We seek the strain along [1-100] under uniaxial stress at which Ga2O3 (R-3c) has a volume per atom of 10.22 Å³, within 0.01 Å³. The answer comes from PET-OMat-S calculations in UPET. We can compute results at 0, +1.5, +3 and +4.5 %, and at no other setting.

The first run, at +1.5 %, gives 10.16 Å³. The value so far is too low. It is known that stretching a crystal usually gives it more volume. The next run therefore used +4.5 % and gave 10.28 Å³. Drawing a straight line through the last two results gives about +3.0 %. The run at +3 %, the nearest setting, yields 10.22 Å³. This is within the tolerance, and the search ends.